**Strain along [010] under uniaxial stress and the density of ScAlGa2N4 (Pm)**

For ScAlGa2N4 (Pm), the aim is a density of 4.536 g/cm³ within 0.004 g/cm³, reached by varying the strain along [010] under uniaxial stress. The runs use PBE in VASP. Runs can be carried out at -2, -1, 0, +1 and +2 %, and at no other setting.

A first calculation at 0 % yields 4.558 g/cm³.

Physical reasoning fixes the next step. The present value is too high, and stretching a crystal usually lowers its density, so the search continues with +1 %, giving 4.537 g/cm³. This value lies within the tolerance of the target, so the search stops here.